Which of these 10 crystals that contain hafnium has a minimum direct gap of 5.5 eV, within 0.2 eV? We calculate the minimum direct gap with HSE06@PBE in GPAW, one candidate at a time. Keep in mind that the structures were not relaxed with the same method: the relaxation was done with PBE. The mean atomic mass of all candidates is known beforehand and is given in the table.

| candidate | structure | mean atomic mass (u) |
|---|---|---|
| HfSi2GeO8 | P2/m | 36.3 |
| HfSiO4 | Ima2 | 45.1 |
| BaSrZrHfO6 | F-43m | 59.1 |
| KLaHf2O6 | Fm-3m | 63.1 |
| HfSi2N4 | I-42d | 41.5 |
| RbHf2AlS5O | Amm2 | 64.6 |
| Mg2HfSiO6 | R3 | 35.1 |
| HfPbS3 | Pnma | 96.4 |
| Li2HfO3 | C2/c | 40.1 |
| Zr2HfO6 | C2 | 50.8 |

For crystals that contain hafnium, earlier results give a useful rule: the mean atomic mass and the minimum direct gap mostly move in opposite directions, so a higher mean atomic mass points to a smaller minimum direct gap. We let this guide the search.

We start with HfSi2N4. Its minimum direct gap is 4.6 eV.

We fell short, so next comes Mg2HfSiO6, whose mean atomic mass of 35.1 u is lower. Its result is 6.7 eV.

A linear estimate from the last two results points to a mean atomic mass near 38.8 u. The closest remaining candidate is Li2HfO3 (40.1 u), which gives 6.3 eV.

After three runs, the search ends without a match. The results so far, together with the rule that guided the search, place the wanted crystal at a mean atomic mass between 40.1 u and 41.5 u, but none of the untried candidates falls in that range. The closest result was that of Li2HfO3, at 6.3 eV.